**Finding the biaxial strain in the (001) plane that gives ZnCd5BiAsP2 (Amm2) a chosen volume per atom**

I tried to determine the biaxial strain in the (001) plane at which ZnCd5BiAsP2 (Amm2) reaches a volume per atom of 25.628 Å³, allowing a deviation of 0.090 Å³. All runs were done with PBEsol in GPAW 26.7.0. I could only run the calculations at -1.5, 0, +1.5 and +3 %.

The first calculation was at +1.5 %, and the result was 25.003 Å³. The value so far was too low. Since stretching a crystal usually gives it more volume, I moved to +3 %, which gave 25.584 Å³. Since this lies within the tolerance, I took it as the final result and stopped.